The task was to identify which of 15 crystals of three elements has a formation energy of −1.1144 eV/atom within 0.1000 eV/atom. The formation energy was computed successively for individual candidates with PBE in VASP.

For all candidates, the mean atomic mass is known in advance, as listed below.

```
candidate  structure  mean atomic mass (u)
KFe6Au4         Fddd                 105.6
Cr3Fe3Sn2      P-6m2                  70.1
Mn9Ga16Fe        R3m                  64.1
NiIrW2          Pmmm                 154.6
Dy2Ga9Co3       Cmcm                  80.7
RuBC          P6_3mc                  41.3
Na2NiF6        Fm-3m                  24.3
MnAsO4          Cmcm                  32.3
MgV4O8         F-43m                  27.4
Sc2CdO4       spinel                  38.0
MgCo5O6           Cm                  34.6
Nd4Ga12Ni      Im-3m                  86.6
Mg3CdSe4       P-43m                  62.7
Tl6WO6           R-3                 115.9
TiTaO4        Cmc2_1                  48.8
```

The choice of candidates was guided by earlier results for crystals of three elements, in which a higher mean atomic mass mostly goes with a higher formation energy.

1. The search started with NiIrW2, whose formation energy comes out as −0.1132 eV/atom.
2. To lower the result, we selected a crystal with a lower mean atomic mass: Tl6WO6, at 115.9 u. Its calculation yields −1.1149 eV/atom.

This agrees with the target of −1.1144 eV/atom within the tolerance, so this crystal is the one sought, identified after two runs.